# Screening of films that contain tin for a target surface energy

Among 12 films that contain tin, one with a surface energy of 0.304 J/m², within 0.040 J/m², is sought. The surface energy is calculated for one candidate at a time at the MACE-MPA-0 level with MACE. Earlier calculations provide the mean nearest-neighbour distance of every candidate, and these values are collected below.

```
candidate           crystal structure    film  mean nearest-neighbour distance (Å)
Cu3AuSn4(10-10)                 P-3m1  11.0 Å                                2.634
SnPb4Te2Se3(11-20)                R3m   4.5 Å                                2.894
InPtSn(010)                      Pmmn   6.8 Å                                2.762
Sn3Te2Se(11-20)                 P-3m1   4.4 Å                                2.875
AuSnAs(100)                        C2   6.7 Å                                2.589
Sr2SnO4(110)                     Cmce  13.0 Å                                2.164
MoSn2(0001)                    P6_222   9.8 Å                                2.828
CsRbSnBr6(110)                  F-43m  15.7 Å                                2.902
Li2SnN2(11-20)                  P-3m1   8.1 Å                                2.086
PtSn(11-20)                 NiAs type   4.1 Å                                2.701
SnSe(110)                   rock salt  10.5 Å                                2.899
Zr2AuIrSn2(11-20)                 R3m  11.3 Å                                2.724
```

Among films that contain tin, a lower surface energy has mostly been found together with a larger mean nearest-neighbour distance in earlier work. The selection is guided accordingly. A value of 0.058 J/m² is obtained for CsRbSnBr6(110), the first candidate. A smaller mean nearest-neighbour distance is sought next because the value is too low, and InPtSn(010), with a mean nearest-neighbour distance of 2.762 Å, gives 0.685 J/m². A straight line through the last two results places the target at a mean nearest-neighbour distance of about 2.847 Å. Of the remaining candidates, MoSn2(0001) (2.828 Å) lies closest and gives 0.760 J/m². For MoSn2(0001), the deviation from the target increases rather than decreases, which shows that the mean nearest-neighbour distance is not all that matters. The search proceeds. As the result is too high, SnSe(110) is calculated next, its mean nearest-neighbour distance of 2.899 Å being larger. It yields 0.304 J/m². This crystal is therefore the one sought, and the search was ended after four runs.